Using PBEsol in VASP 6.6.1, we search for the strain along [100] under uniaxial stress that brings the volume per atom of TaNbS2F4 (P4/mmm) to 18.672 Å³, accepting any result within 0.030 Å³. We can run the calculation at -3, -2, -1 and 0 %, but not at settings between these values.

At 0 %, the starting point, the result is 19.169 Å³. Our current value was too high. Physics helps here: stretching a crystal usually gives it more volume. That fixes the side of the next setting, −1 %, and the run there gave 19.000 Å³. Drawing a straight line through the last two results puts the target at roughly −2.9 %. The next run was therefore at −3 %, the nearest available setting, and gives 18.661 Å³. That result falls inside the tolerance, and the search ends after three runs.